## A search among crystals of space group Cm for a given density

Among 11 crystals of space group Cm, a crystal is sought whose density lies within 0.100 g/cm³ of 5.354 g/cm³. The density is obtained candidate by candidate from PET-MAD-S 1.6+D3(BJ) calculations in UPET 0.3.1. The known values of mean atomic mass for the candidates are collected in the table below.

\begin{tabular}{lr}
\hline
candidate & mean atomic mass (u) \\
\hline
GaIn4Sb4P & 104.70 \\
AlB3N4 & 14.43 \\
BiSb3Te5Se & 129.12 \\
Sb4Te2Se3S & 101.12 \\
Cd3Te2S & 104.08 \\
Mo4Se5S3 & 72.90 \\
GaB2AsN2 & 32.38 \\
InB7N8 & 18.91 \\
WMo2S6 & 63.12 \\
YScGaN3 & 40.93 \\
Sc4AlGa2InN8 & 35.82 \\
\hline
\end{tabular}

Within crystals of space group Cm, earlier results suggest that the density is mostly higher where the mean atomic mass is higher. The candidates are chosen with this in mind.

The search started from WMo2S6, for which the calculated density is 5.890 g/cm³. Since the value exceeds the target, the next candidate was chosen with a lower mean atomic mass. This is Sc4AlGa2InN8, at 35.82 u, and the result was 5.681 g/cm³. Because the result is too high, a candidate with a lower mean atomic mass followed, namely InB7N8 with 18.91 u. The calculated value is 2.709 g/cm³. A linear estimate from the last two results suggests a mean atomic mass of roughly 33.96 u. The closest remaining candidate is GaB2AsN2, with 32.38 u, whose calculation yielded 5.413 g/cm³. This identifies the crystal sought, and no further candidates need to be examined.